Which of 12 crystals that contain cobalt has a degree of spin polarisation near the Fermi level of 33.64 %, within 2.00 %, is determined with PBEsol in VASP, the degree of spin polarisation near the Fermi level being calculated for one candidate at a time.

Values of the volume per atom, obtained in earlier calculations, are given for each candidate in the following table.

<table>
<tr><th>candidate</th><th>structure</th><th>volume per atom (Å³)</th></tr>
<tr><td>HfVCoSi2</td><td>I-4m2</td><td>14.13</td></tr>
<tr><td>Hf3Co3SiGe2</td><td>P-62m</td><td>14.40</td></tr>
<tr><td>Zr3Co3SiGe2</td><td>P-6</td><td>14.80</td></tr>
<tr><td>MnCoSb4</td><td>P2/m</td><td>20.21</td></tr>
<tr><td>CoNiSi</td><td>P6_3/mmc</td><td>10.45</td></tr>
<tr><td>CoIrRu</td><td>P3m1</td><td>12.75</td></tr>
<tr><td>FeCoSb4</td><td>P2/m</td><td>19.47</td></tr>
<tr><td>Co3InN</td><td>Pm-3m</td><td>10.90</td></tr>
<tr><td>MnCo</td><td>P4/mmm</td><td>10.10</td></tr>
<tr><td>Fe2Co3Ni3</td><td>Pmmm</td><td>10.56</td></tr>
<tr><td>FeCo</td><td>Cmm2</td><td>10.86</td></tr>
<tr><td>LaCo2As2</td><td>I4/mmm</td><td>16.59</td></tr>
</table>

Earlier results for crystals that contain cobalt indicate that a larger volume per atom mostly comes with a lower degree of spin polarisation near the Fermi level, and the candidates are chosen with this in mind.

For MnCoSb4, taken first, the degree of spin polarisation near the Fermi level is found to be 31.16 %. Too low a value is obtained, so the search moves to a smaller volume per atom. For FeCoSb4, with 19.47 Å³, the result is 7.95 %. Against the rule of thumb, the result for FeCoSb4 lies further from the target, so other factors besides the volume per atom must play a role. The search continues. As the value is too low, Zr3Co3SiGe2 is calculated next, its volume per atom being smaller at 14.80 Å³. The result is 2.90 %. For Zr3Co3SiGe2, the value departs from the target against expectation. Evidently more than the volume per atom matters, and further candidates are calculated. As the value is too low, CoNiSi is calculated next, its volume per atom being smaller at 10.45 Å³. The result is 14.47 %. This is too low, so a crystal with a smaller volume per atom is taken next: MnCo, with 10.10 Å³. It gives 33.15 %. The target value of 33.64 % is reached with this crystal, after five runs in total.